**Biaxial strain in the (0001) plane as a route to a target strain normal to the plane in LaYAl2O6 (R32)**

Calculations with MACE-MPA-0 in MACE are used to find the biaxial strain in the (0001) plane at which LaYAl2O6 (R32) has a strain normal to the plane of -0.46 %. A deviation of up to 0.10 % is accepted. The search is limited to the settings -2, -1, +1 and +2 %, since runs are possible there and nowhere else.

The first run, at +2 %, gives -0.92 %. So far the result is too low. It is known that a crystal that is stretched in a plane usually gets thinner across it. This points to +1 % as the next setting, which gives -0.48 %. This is within the tolerance. The search is complete.